PBE calculations in VASP 6.6.1 are used to find the biaxial strain in the (0001) plane that gives K4NaCl5 (R-3m) a band gap of 4.872 eV. A result within 0.010 eV counts as a match. The settings that can be computed are -1.2, 0, +1.2 and +2.4 %.

First run: 4.949 eV at 0 %.

The value is above the target. A second run at +2.4 % is needed to find the direction. It gives 4.803 eV.

The next setting comes from a straight line through the last two runs, which gives about +1.3 %. The nearest available choice is +1.2 %. The run there gives 4.876 eV.

This is within the tolerance of the target. The search ends.